For WMo3O12 (Pm), we look for the biaxial strain in the (001) plane that gives a strain normal to the plane of -3.55 %, accepting a deviation of 0.40 %. The runs are done with the unnamed plane-wave code at the rVV10 level. For this question, only the settings -2.4, -1.2, +1.2 and +2.4 % are open to us in the runs.

The first run, at -1.2 %, gives 1.95 %. Known from physics: a crystal that is stretched in a plane usually gets thinner across it. With the current value too high, the search moves to +2.4 % and obtains -3.37 %. With this, the target of -3.55 % is met within the tolerance, and the search stops.